**Required biaxial strain in the (0001) plane for a target minimum optical phonon frequency in Sb (R-3m)**

This memo tracks a search on Sb (R-3m). The biaxial strain in the (0001) plane is varied until the minimum optical phonon frequency is 93.0 cm⁻¹ within 0.8 cm⁻¹. All runs use SevenNet-0 in SevenNet 0.13.0. We can run at -2, -1, 0, +1 and +2 % and at no other setting.

Run 1 at 0 % gives 97.3 cm⁻¹. The value is above target. To find the direction, we run at -1 %. Result: 101.0 cm⁻¹.

A linear estimate puts the target near +1.2 %. The run at +1 %, the nearest available, gives 92.9 cm⁻¹. 92.9 cm⁻¹ at +1 % is close enough to 93.0 cm⁻¹. The search ends after three runs.